### The biaxial strain in the (100) plane at which Pt8Si7Ge (Pm) reaches a target volume per atom

The question here is which biaxial strain in the (100) plane sets the volume per atom of Pt8Si7Ge (Pm) to 15.28 Å³, within 0.04 Å³, and we answer it with PBEsol calculations in VASP. Only the settings -3, -1.5, 0, +1.5 and +3 % are open to calculation.

Our first run uses -1.5 % and returns 14.84 Å³.
The value so far is too low. Since stretching a crystal usually gives it more volume, the next run moves to 0 %, which gives 15.05 Å³.
The last two runs, joined by a straight line, point to about +1.6 %. At +1.5 %, the nearest available setting, the result is 15.28 Å³.
With this value inside the tolerance, no further run is needed.